Which strain along [001] under uniaxial stress brings the volume per atom of In2AsP (P-4m2) to 26.502 Å³ within 0.010 Å³? Runs with PBEsol in GPAW answer this. We can only run the calculations at -2, -1, 0, +1 and +2 %.

We start at 0 %. The result is 26.620 Å³. So far the result is too high. We know that stretching a crystal usually gives it more volume. This points to −2 %, which gives 26.471 Å³. Between −2 % and 0 % the value crosses the target. The next run, at −1 %, gives 26.544 Å³. Neighbouring settings −2 % and −1 % bracket the target of 26.502 Å³. Neither result is close enough. The nearer one is −2 %, with 26.471 Å³. A straight line between them meets the target at about −1.6 %.

The following table gives every run in sequence.

```
strain (%)  volume per atom (Å³)
0                         26.620
−2                        26.471
−1                        26.544
```